### Search for the pressure that yields a specified density in Si2Ge2SnC (P3m1)

The aim is to identify the pressure for which the density of Si2Ge2SnC (P3m1) equals 5.77 g/cm³ to within 0.03 g/cm³. This is addressed by calculations with GPAW 26.7.0 at the LDA level. The set of settings for which runs are possible is limited to 0, 2, 4 and 8 GPa.

The first calculation, at 4 GPa, gives 5.52 g/cm³. The last value was found to be too low. This points to the side of 8 GPa, because pressure raises the density, and a value of 5.76 g/cm³ was obtained with that setting. The result therefore agrees with the target of 5.77 g/cm³ within the tolerance, so no further runs were made. In total, two runs were required.